We searched for the biaxial strain in its plane that brought the minimum direct gap of BN (single layer) to 4.55 eV, within 0.01 eV, using PBE calculations in GPAW 26.7.0. Runs could be carried out only at 0, +0.75, +1.5 and +2.25 %.

Starting at 0 %, the calculation returned 4.67 eV.
The first result, obtained at the end of the available range, was too high. Only one direction was left to search, and +0.75 % was tried next. It gave 4.61 eV.
From the last two runs, a linear estimate placed the target near +1.50 %. We used the closest available setting, +1.5 %, and obtained 4.55 eV.
With this result inside the tolerance, the search was complete after three runs.